The task is to find the strain along [001] under uniaxial stress that brings the volume per atom of InAg9AuSn (P4mm) to 18.942 Å³, within 0.005 Å³. Each run is a PBE calculation in SIESTA. Only the settings -2, -1, 0, +1 and +2 % are open to us.

The first run, at 0 %, gives 18.913 Å³. So far the value is too low. We know that stretching a crystal usually gives it more volume. The search therefore moves to +1 %. The result is 18.939 Å³. The target was 18.942 Å³. This result lies within the tolerance, so we stop after two runs.